Which of the crystals of space group P-4m2 comes closest to the target Young's modulus

Using PET-MAD-S 1.6 in UPET 0.3.1, we searched among 9 crystals of space group P-4m2 for one whose Young's modulus is 227 GPa, allowing a deviation of 8 GPa, and calculated the candidates one by one. For each of the candidates, the mean nearest-neighbour distance is available from previous calculations, as shown below.

```json
[
  {"candidate": "GaAlN2", "mean nearest-neighbour distance (Å)": 1.907},
  {"candidate": "GaAlAs2", "mean nearest-neighbour distance (Å)": 2.457},
  {"candidate": "GaAlSb2", "mean nearest-neighbour distance (Å)": 2.668},
  {"candidate": "GaAlP2", "mean nearest-neighbour distance (Å)": 2.365},
  {"candidate": "K3NaAl2In2", "mean nearest-neighbour distance (Å)": 3.273},
  {"candidate": "GaInN2", "mean nearest-neighbour distance (Å)": 2.016},
  {"candidate": "SnPb3", "mean nearest-neighbour distance (Å)": 2.939},
  {"candidate": "InBSb2", "mean nearest-neighbour distance (Å)": 2.468},
  {"candidate": "InAlN2", "mean nearest-neighbour distance (Å)": 1.975}
]
```

Among crystals of space group P-4m2, a larger mean nearest-neighbour distance has generally gone together with a lower Young's modulus in earlier results, so the search was steered accordingly. The search opened with GaAlSb2, which gave 68 GPa. This is too low, so we turned next to a crystal with a smaller mean nearest-neighbour distance, namely GaAlN2, whose mean nearest-neighbour distance is 1.907 Å. It gave 303 GPa. A linear estimate from the latest two points places the target at a mean nearest-neighbour distance of about 2.153 Å, and GaInN2, whose mean nearest-neighbour distance of 2.016 Å is closest among those left, gave 200 GPa. A straight line through the last two results puts the target at a mean nearest-neighbour distance of about 1.987 Å. Of the remaining candidates, InAlN2 comes nearest with 1.975 Å, and it gave 230 GPa. This is the crystal that was sought, so the search ended here after four runs.